This brief looks among 14 crystals that contain titanium for one with a Debye temperature of 250.5 K, with a tolerance of 20.0 K. Runs use MACE-MPA-0 in MACE 0.3.16, one candidate at a time. Known values of the mean atomic mass for the candidates:

| candidate | structure | mean atomic mass (u) |
|---|---|---|
| Hf4Ti4CN7 | Amm2 | 63.5 |
| TiVSi | half-Heusler | 42.3 |
| CaTiSO2 | P4/mmm | 30.4 |
| Zr3Hf4TiO4 | Cm | 91.6 |
| HfTi2NbO8 | P2 | 41.3 |
| Mg2HfTiO6 | P4/mmm | 37.1 |
| Ti2Cr2AlN3 | P6_3mc | 33.6 |
| Ti3PtSi4 | Amm2 | 56.4 |
| Ti4AlAsC2 | P-6m2 | 39.7 |
| Ti5Ni4Pt4Ge3 | Pm | 92.0 |
| Ti2SnPb3O9 | P4mm | 65.3 |
| MgTi4ZnS8 | F-43m | 38.4 |
| TiVN | P4/nmm | 37.6 |
| TiO2 | Fd-3m | 26.6 |

I rely on a trend from earlier results for crystals that contain titanium: those whose mean atomic mass is higher mostly have a Debye temperature that is lower.

The search begins with Zr3Hf4TiO4, with a Debye temperature of 349.7 K.

Above the target, so the next candidate should have a higher mean atomic mass. Ti5Ni4Pt4Ge3, at 92.0 u, gives 260.3 K.

It matches the target of 250.5 K, and I stop after two runs.